We want to find the pressure at which AlGa3 (I4/mmm) has a density of 5.7 g/cm³, to within 0.1 g/cm³. The calculations use PBE in GPAW 26.7.0. In this set of calculations, runs are possible at 0, 4, 8 and 16 GPa and nowhere in between.

A first run at 0 GPa comes out at 5.4 g/cm³. So far the result is too low. We know that pressure raises the density. That points us to 4 GPa, and this run gives 5.7 g/cm³. This is within the tolerance, and no further runs are needed.